### Which of the crystals of two elements has the wanted density?

Which of 12 crystals of two elements has a density of 13.606 g/cm³, within 0.400 g/cm³? I calculate the density with r2SCAN in the unnamed plane-wave code, one candidate at a time. I do not need to calculate the mean atomic mass. It is known for all candidates and listed here.

| candidate | mean atomic mass (u) |
|---|---|
| SiF3 (Fm-3m) | 21.27 |
| ZnPt (WC type) | 130.23 |
| LaAg (CsCl type) | 123.39 |
| Nb3Sn (Pm-3n) | 99.36 |
| In2Ir (I4/mcm) | 140.62 |
| VS2 (rutile) | 38.35 |
| NbMo3 (P4/mmm) | 95.19 |
| Hf3Bi (P6_3/mmc) | 186.11 |
| BeO (zinc blende) | 12.51 |
| Fe3As (P6_3/mmc) | 60.61 |
| ScGa2 (cubic Laves) | 61.47 |
| SiPb (rock salt) | 117.64 |

Earlier results on crystals of two elements link a higher mean atomic mass to a higher density in most cases, and I rely on that when picking candidates.

First I calculate ScGa2, which gives 5.928 g/cm³. Since the value is too low, I choose a crystal with a higher mean atomic mass, namely Hf3Bi at 186.11 u. Its result is 13.865 g/cm³. So this is the crystal the search was after, and I stop here.